The question here is which pressure brings the volume per atom of PtWSe4 (P2/m) to 22.00 Å³, within 0.04 Å³. I ran rVV10 in VASP to find it. The available runs cover 0, 0.5, 1 and 1.5 GPa and nothing in between.

At 0 GPa the result is 22.75 Å³.
At this point the value was too high, and it is known that pressure lowers the volume per atom. Following that, I tried 1 GPa, which gave 22.24 Å³.
Drawing a straight line through the last two results puts the target at about 1.47 GPa. At 1.5 GPa, the nearest setting I can use, the result is 22.02 Å³.
This result meets the target within the tolerance, and three runs were enough.